Which share of Rb replaced by Cs gives RbH (rock salt) the wanted density

Target: a density of 3.15 g/cm³ for RbH (rock salt), within 0.04 g/cm³. The share of Rb replaced by Cs is varied. Runs use PBE+D3 in VASP 6.6.1. Runs are available only at 0, 25, 50, 75 and 100 %.

The search starts at 50 %. The result is 3.07 g/cm³. The result is too low. One point does not give a direction. So the next run is at 25 %, giving 2.88 g/cm³. The value moved the wrong way. Going to the other side, at 75 %, gives 3.27 g/cm³. Settings 50 % and 75 % bracket the target of 3.15 g/cm³. Both miss the tolerance. 50 % comes closest, with 3.07 g/cm³. The target would be reached at about 60 % on a straight line between them.